The biaxial strain in the (100) plane at which the in-plane stress of SiGe (Pmma) reaches −4.4 GPa, within 0.4 GPa, is determined from calculations with PBE in SIESTA. Runs can be carried out at -2.4, -1.2, +1.2 and +2.4 % and at no other settings.

The initial run is performed at +1.2 % and gives 2.0 GPa.

Because more stretching needs more tensile stress, and the current value is too high, the search was moved to −1.2 %. There, −2.2 GPa was obtained.

The straight line through the two latest values crosses the target at roughly −2.5 %. Accordingly, −2.4 % is chosen as the nearest available setting, and −4.3 GPa is obtained.

The result therefore agrees with the target of −4.4 GPa within the tolerance, so no further runs were made. In total, three runs were required.